Setting the minimum direct gap of W4Se3S5 (P3m1) by way of the biaxial strain in the (0001) plane

The target for W4Se3S5 (P3m1) is a minimum direct gap of 1.52 eV, within 0.02 eV. The setting to find is the biaxial strain in the (0001) plane, and PBE calculations in CP2K are used for it. The geometries used here had been relaxed with PBE+D3(BJ) first. Calculations can be done at -3, -2, -1 and 0 % and at no other setting.

The first run, at 0 %, gives 1.22 eV. We started at the end of the range, and the result came out too low. That leaves settings on one side only. Next is -1 %, which gives 1.37 eV. A linear estimate from the last two points puts the target near -2.0 %. We run the closest available setting, -2 %, and get 1.53 eV. That matches 1.52 eV within the tolerance, so no more runs are needed.